**Search over strain along [0001] under uniaxial stress for a set volume per atom of ScInN2 (R-3m)**

The volume per atom of ScInN2 (R-3m) should come to 12.25 Å³ (tolerance 0.02 Å³). The strain along [0001] under uniaxial stress is varied, and each setting is calculated with PBE in the unnamed plane-wave code. The available settings are -1.5, 0, +1.5 and +3 %, and no others can be run.

Run 1, at +1.5 %, yields 12.36 Å³.

Current value too high. As stretching a crystal usually gives it more volume, 0 % is the setting to try now. It gives 12.25 Å³. Close enough to 12.25 Å³. Stopped after two runs.